**Searching films with (11-20) faces that contain phosphorus for a target electron affinity**

The question here is which of 8 films with (11-20) faces that contain phosphorus has an electron affinity of 4.6 eV, to within 0.1 eV. We calculate the electron affinity for one candidate at a time with LDA in Quantum ESPRESSO. From previous calculations, the band gap of each candidate is as follows.

```
candidate        crystal structure    film  band gap (eV)
ZnSiAsP(11-20)                 R3m   3.8 Å          1.360
In3AsP2(11-20)                P3m1   6.3 Å          0.397
GaAlP2(11-20)                 P3m1  11.5 Å          1.420
Ga3SbP2(11-20)                P3m1   7.9 Å          0.779
In2SbP(11-20)                 P3m1   6.5 Å          0.572
GaP(11-20)                wurtzite   7.6 Å          1.610
Ga3SbAsP(11-20)               P3m1   8.0 Å          0.764
B3SbAsP(11-20)                P3m1   6.8 Å          0.255
```

Previous results for films with (11-20) faces that contain phosphorus point to a trend: a larger band gap mostly comes with a smaller electron affinity. The search follows this trend.

1. We start with B3SbAsP(11-20), which gives 5.0 eV.
2. The result is too high. Choosing a larger band gap, we take Ga3SbP2(11-20), whose band gap is 0.779 eV, and get 4.3 eV.
3. The linear estimate from the last two results is a band gap of about 0.554 eV. The closest remaining candidate is In2SbP(11-20), at 0.572 eV, which gives 4.6 eV.

This is the crystal in question, found after three runs.